**Choice of a crystal with a prescribed band gap from crystals of space group P-4m2**

The question here is which of 10 crystals of space group P-4m2 has a band gap of 2.25 eV, within 0.20 eV. I calculated the band gap for one candidate at a time with G0W0@PBEsol in VASP. I took the structures from an earlier relaxation with PBEsol.

For all candidates the mean atomic mass is known beforehand, as shown here.

| candidate | mean atomic mass (u) |
|---|---|
| ZrHfSe4 | 97.60 |
| ZrHfSn2O8 | 52.93 |
| ZrHfS4 | 66.33 |
| Zr3HfO8 | 48.35 |
| AlIn3P4 | 61.92 |
| Al2Ga2As3P | 56.14 |
| ZnBeS2 | 34.63 |
| ZrHfO4 | 55.62 |
| MgZnTe2 | 86.22 |
| ZnBeSe2 | 58.08 |

For crystals of space group P-4m2, earlier results indicate that the band gap is mostly smaller where the mean atomic mass is higher. I chose the candidates accordingly. I began with ZrHfO4, which gave 6.00 eV. To bring the value down, I chose ZrHfSe4, whose mean atomic mass is higher at 97.60 u. Its result was 0.67 eV. A straight line through the last two results put the target at a mean atomic mass of about 85.16 u. Of the remaining candidates, MgZnTe2 came nearest (86.22 u) and gave 2.56 eV. The search ended without a match. From the results so far and the rule that guided the search, the wanted crystal should have a mean atomic mass between 86.22 u and 97.60 u, yet none of the untried candidates falls in that range. The closest result was that of MgZnTe2, at 2.56 eV.